Among 13 crystals of space group P2_1/m, the question is which has a Young's modulus of 224.7 GPa, within 6.0 GPa. To answer it, candidates are calculated in turn with PET-OMat-S+D3(BJ) in UPET 0.3.1. The following table collects the mean nearest-neighbour distance of the candidates from earlier calculations.

| candidate | mean nearest-neighbour distance (Å) |
|---|---|
| HfS3 | 2.327 |
| Sn2Se3S | 2.658 |
| Ge2SnN4 | 1.872 |
| CdSCl | 2.514 |
| TiS3 | 2.247 |
| CdHgBr2Cl2 | 2.705 |
| InBiSe3 | 2.774 |
| Ge2SiN4 | 1.779 |
| WMoSe3S | 2.465 |
| BiSbSe2I2 | 2.867 |
| W2TeSe3 | 2.567 |
| ZrS3 | 2.337 |
| In3BiS6 | 2.564 |

To choose among the candidates, we use what earlier results for crystals of space group P2_1/m show: a larger mean nearest-neighbour distance mostly comes with a lower Young's modulus.

The search starts with In3BiS6, which gives 53.2 GPa. Since the result lies below the target, we turn to a crystal with a smaller mean nearest-neighbour distance. This is Ge2SiN4, at 1.779 Å, and it gives 228.2 GPa. The search ends with this crystal, after two runs.